**Finding the biaxial strain in the (11-20) plane at which BaCd2P2 (P-3m1) reaches a given minimum direct gap**

I looked for the biaxial strain in the (11-20) plane at which the minimum direct gap of BaCd2P2 (P-3m1) comes to 0.532 eV, within 0.005 eV, using WC in PySCF. These values rest on structures relaxed with PBE. Runs are possible only at -0.5, 0, +0.5 and +1 %.

At 0 %, the first run gives 0.518 eV.

Since the result is too low and a single run shows no direction, I ran +1 % next. It gives 0.427 eV.

Since that step went the wrong way, the next setting is -0.5 %, on the other side, giving 0.530 eV.

That is close enough to 0.532 eV, so no further runs are needed.